### Picking a crystal by its density from crystals of space group F-43m that contain aluminium

Among 9 crystals of space group F-43m that contain aluminium, which one has a density of 3.8 g/cm³, within 0.1 g/cm³? I find out with PBE calculations in VASP 6.6.1, one crystal at a time. The mean atomic mass of each candidate is already known and listed below.

```
candidate  mean atomic mass (u)
Al4Cd                     44.07
AlAs5                     66.93
BaSrAl4                   55.48
Al4RuGe                   46.94
Al2Si                     27.35
AlBiO4                    49.99
AlO4                      18.20
Ca4AlTl                   65.28
Na4AlO                    22.49
```

For crystals of space group F-43m that contain aluminium, a higher mean atomic mass has mostly gone with a higher density in earlier results, and this guides my choice.

The first candidate is Al2Si, and its density comes out as 2.4 g/cm³.

I need a higher value, so I go to a crystal with a higher mean atomic mass. For Al4Cd, with 44.07 u, I get 3.3 g/cm³.

From a linear estimate through the last two results, I expect the target near a mean atomic mass of 53.36 u. The closest remaining candidate is BaSrAl4, at 55.48 u. It yields 3.7 g/cm³.

This is the crystal I was looking for, so the search ends after three runs.